Which share of C replaced by Si gives C (diamond) a transverse speed of sound of 5.3 km/s? We accept any result within 0.1 km/s. To find out, we run PBEsol calculations in GPAW 26.7.0. Keep in mind that only a few settings are available. They are 0, 12.5, 50, 87.5 and 100 %.

Let us start with 50 %. The result is 7.6 km/s. We are too high. A single run cannot show the right direction. The second run, at 100 %, gives 5.1 km/s. The results at 50 % and 100 % bracket the target. We choose 87.5 %, a setting between the two. The result is 5.3 km/s. That is what we wanted. The target of 5.3 km/s is reached within the tolerance, and the search ends after three runs.